The question here is which of 13 crystals that contain germanium reaches a density of states near the Fermi level of 0.10 states/eV per atom, give or take 0.01 states/eV per atom. We calculated the density of states near the Fermi level one candidate at a time, using PBE+D3(BJ) in VASP. We did not relax the structures in this step. They had already been relaxed with PBEsol.

The known mean atomic mass values of the candidates are these:

| candidate | structure | mean atomic mass (u) |
|---|---|---|
| GeSn2Pb3 | Imm2 | 155.3 |
| GeSn2C | R3m | 80.5 |
| SrCu2Ge2 | I4/mmm | 72.0 |
| BeGeAs2 | R3m | 57.9 |
| SnGeSiC | P3m1 | 57.9 |
| ZnGeAs2 | R3m | 72.0 |
| La3Ge7 | Cmmm | 92.5 |
| Si3GeC2 | Imm2 | 30.2 |
| Si2GeC | Pmn2_1 | 35.2 |
| GePb3C2 | Imm2 | 119.7 |
| CaGe2 | P6_3mc | 61.8 |
| SiGe2Sn | R3m | 73.0 |
| GeSn3C2 | Imm2 | 75.5 |

Previous results for crystals that contain germanium suggest that the mean atomic mass and the density of states near the Fermi level tend to rise together: a higher mean atomic mass mostly means a higher density of states near the Fermi level. We let this guide our choice. The first candidate is SiGe2Sn, and its density of states near the Fermi level comes out as 0.05 states/eV per atom. Since this is too low, the next candidate should have a higher mean atomic mass. We chose GeSn2C (80.5 u) and got 0.19 states/eV per atom. Since this is too high, the next candidate should have a lower mean atomic mass. We chose GeSn3C2 (75.5 u) and got 0.10 states/eV per atom. Since this is within the tolerance of the target, we can stop here.